At which biaxial strain in the (110) plane does the mean nearest-neighbour distance of SrSi2 (I4_1/amd) come to 2.58 Å, within a tolerance of 0.01 Å? Calculations with PBE, carried out in VASP 6.6.1, are used to answer this. Runs were possible at -3, -1.5, 0, +1.5 and +3 % only, and the discussion below is confined to these settings.

Beginning at 0 %, the first run returns 2.62 Å. At −3 %, the calculation gives 2.58 Å. This setting was selected because the preceding value was too high and because stretching a crystal usually moves its atoms apart. As this value is within the tolerance of the target, the search is concluded, having required two runs in total.